Finding the pressure at which ZrH (P4_2/mmc) reaches a target density

The question is which pressure gives ZrH (P4_2/mmc) a density of 6.598 g/cm³, with a tolerance of 0.050 g/cm³. LDA calculations in CP2K 2026.2 settle it. The available settings are 0, 3, 6 and 12 GPa. No other setting can be run.

At 0 GPa, the first calculation gives 6.184 g/cm³. It is known that pressure raises the density. Because the current value is too low, the next run used 6 GPa and obtained 6.457 g/cm³. A linear estimate puts the target at roughly 9.1 GPa, so the next run is at 12 GPa, the closest setting. It gives 6.705 g/cm³. No setting reaches the target. The neighbouring settings 6 GPa and 12 GPa bracket 6.598 g/cm³, but neither result is within the tolerance. The closer one is 12 GPa, at 6.705 g/cm³, and a straight line between the two results would reach the target at about 9.4 GPa.